The aim is to identify which of 10 crystals that contain zinc has an elastic constant C12 of 137.50 GPa, to within 4.00 GPa. The elastic constant C12 is calculated with MACE-MPA-0 in MACE, one candidate at a time. The mean nearest-neighbour distance of each candidate is known from earlier calculations and is listed in the following table.

```json
[
  {"candidate": "Rb4ZnAsP (R3m)", "mean nearest-neighbour distance (Å)": 2.97},
  {"candidate": "Mg2ZnS3 (P3m1)", "mean nearest-neighbour distance (Å)": 2.41},
  {"candidate": "ZnCdNi4O8 (F-43m)", "mean nearest-neighbour distance (Å)": 1.99},
  {"candidate": "Li4ZnAg2Si (R3m)", "mean nearest-neighbour distance (Å)": 2.63},
  {"candidate": "ZnGeSn2O6 (R3)", "mean nearest-neighbour distance (Å)": 2.11},
  {"candidate": "Zn3TeSeS (P3m1)", "mean nearest-neighbour distance (Å)": 2.46},
  {"candidate": "ZnSnO3 (R-3)", "mean nearest-neighbour distance (Å)": 2.06},
  {"candidate": "Zn6Te5S (P31m)", "mean nearest-neighbour distance (Å)": 2.55},
  {"candidate": "ZnSnSeS (R3m)", "mean nearest-neighbour distance (Å)": 2.53},
  {"candidate": "ZnNiBi2 (P-3m1)", "mean nearest-neighbour distance (Å)": 2.70}
]
```

Among crystals that contain zinc, a larger mean nearest-neighbour distance has generally been found to accompany a lower elastic constant C12 in earlier results. The selection of candidates is guided accordingly. As the first candidate, ZnSnSeS is calculated, yielding an elastic constant C12 of 27.13 GPa. Since the result falls short of the target, the next candidate is chosen with a smaller mean nearest-neighbour distance. This is ZnCdNi4O8, with a mean nearest-neighbour distance of 1.99 Å, and its calculation yields 172.48 GPa. A linear estimate from the last two results puts the target near a mean nearest-neighbour distance of 2.12 Å. The closest remaining candidate is ZnGeSn2O6 (2.11 Å), which yields 136.17 GPa. This crystal is therefore the one that was sought, and the search ends after three runs.